We look for a bulk modulus of 136.9 GPa, within 4.0 GPa, among 15 crystals that contain scandium. Each candidate is calculated separately. The method is PET-OMAD-S, the program UPET.

The table shows the volume per atom for each candidate. These values come from earlier calculations.

```
candidate,volume per atom (Å³)
Sc3AlBN5 (Cm),10.309
Sc2AsP (P4/mmm),18.990
Y6ScGaN8 (P2/m),13.312
Sc2AlInN4 (P2/m),10.841
ScPdSb (half-Heusler),20.762
ScAlRh2 (P4/mmm),14.541
ScGaInN3 (P3m1),11.040
Y2Sc3Al3InN9 (P31m),11.010
Y2ScAl8InN12 (Cm),12.031
Sc3GaInN5 (R3m),11.078
Sc2GeTe4 (Cccm),28.041
Sc2Al3InN6 (Cm),10.075
ScHfGa2Mo2 (Amm2),17.081
ScPt (CsCl type),17.300
Y2Sc3AlN6 (Cm),11.972
```

Among crystals that contain scandium, a larger volume per atom mostly goes with a lower bulk modulus. Earlier results show this. It guides our choice. Our first choice is Sc2AlInN4. The calculated bulk modulus is 206.8 GPa. The result is too high. A crystal with a larger volume per atom should help. We choose Sc2AsP, at 18.990 Å³, and get 90.3 GPa. Linear estimate puts the volume per atom at about 15.730 Å³, so ScAlRh2 (14.541 Å³) is next. It gives 166.5 GPa. A linear estimate through the two most recent results gives a volume per atom of about 16.269 Å³. Of the candidates still available, ScHfGa2Mo2 lies nearest at 17.081 Å³, and its result is 136.8 GPa. The result is close enough to 136.9 GPa, and the search stops here.